The aim was to find, among 15 crystals that contain niobium, a crystal whose longitudinal speed of sound is 7.6 km/s to within 0.1 km/s. Each candidate was calculated separately using PET-OMat-S in UPET 0.3.1.

Earlier calculations provide the volume per atom for every candidate, as shown in the following table.

```
candidate   structure  volume per atom (Å³)
MgNbVO6            Cm                 12.26
Nb4CrN5        I4/mmm                 10.69
Nb3AlRhMo3       Pmm2                 16.39
Ta3NbSe8         C2/m                 22.77
TaNbMoC2          R3m                 12.55
Hf2Nb3C2N3       C2/m                 11.59
TiTa2Nb2N5      P-6m2                 10.80
Ta3NbC2          P3m1                 14.04
Ta3NbCo8         P3m1                 12.65
TaNb2PdSi4         Pm                 15.57
NbV5CoRh         Pmm2                 13.79
Nb3VP4           Pmm2                 15.55
ZrTiNb2B8        Cmmm                  9.39
Nb3Al3Ru2        Pmm2                 15.88
Ta3NbNi8         P3m1                 12.89
```

Among crystals that contain niobium, a larger volume per atom has generally gone together with a lower longitudinal speed of sound in earlier results. The selection here is guided accordingly.

Starting with Ta3NbCo8, the result is 5.3 km/s. Since the result is below the target, I chose a crystal with a smaller volume per atom, namely Nb4CrN5 (10.69 Å³), which gave 7.5 km/s. At 7.5 km/s, Nb4CrN5 satisfies the target of 7.6 km/s, after two runs in total.